I am looking for a crystal among 12 crystals that contain zirconium whose Debye temperature is 625.0 K, within 20.0 K. Each candidate is calculated in turn with PBEsol in GPAW 26.7.0.

The following table shows the volume per atom of the candidates, as obtained in earlier calculations.

| candidate | structure | volume per atom (Å³) |
|---|---|---|
| ZrHfCN | P4/mmm | 12.040 |
| Lu2Zr2O7 | Fd-3m | 12.569 |
| ZrSeO | P4/nmm | 14.550 |
| ZrInFeCo | F-43m | 14.690 |
| ZrCoP | half-Heusler | 14.941 |
| ZrTaGe2 | R-3m | 18.620 |
| ZrMo2 | cubic Laves | 17.777 |
| ZrVN2 | R-3m | 10.116 |
| Zr3VC4 | Cmmm | 11.694 |
| ZrVC2 | P4/mmm | 10.833 |
| ZrCd2 | cubic Laves | 20.317 |
| ZrHfTiSiO8 | Imm2 | 10.841 |

For crystals that contain zirconium, earlier results suggest that a larger volume per atom mostly goes with a lower Debye temperature, and the choice of candidates follows this. First candidate: Zr3VC4, with a Debye temperature of 751.5 K. The result is above the target. I turn to a crystal with a larger volume per atom, ZrSeO (14.550 Å³), which gives 475.8 K. A linear estimate from the last two results gives a volume per atom of about 13.004 Å³. The closest remaining candidate is Lu2Zr2O7 (12.569 Å³). Its result is 493.6 K. That is too low, so the next candidate should have a smaller volume per atom: ZrHfCN, with 12.040 Å³. It gives 628.2 K. So this is the crystal that fits the target of 625.0 K. The search ends after four runs.